At what biaxial strain in the (100) plane does the strain normal to the plane of W3Mo2C5 (Cm) reach 0.413 %, to within 0.090 %? Calculations with PBEsol in VASP 6.6.1 answer the question. Only certain settings are open to the calculations here, namely -1.5, -0.75, +0.75 and +1.5 %.

At +0.75 %, the starting point, the result is −0.432 %. So far the value is too low. Since a crystal that is stretched in a plane usually gets thinner across it, the next setting to try is −1.5 %, which gives 0.906 %. The linear estimate from the two latest runs is about −0.67 %. Running at −0.75 %, the nearest possible setting, gives 0.451 %. Close enough to the target of 0.413 %, that result ends the search.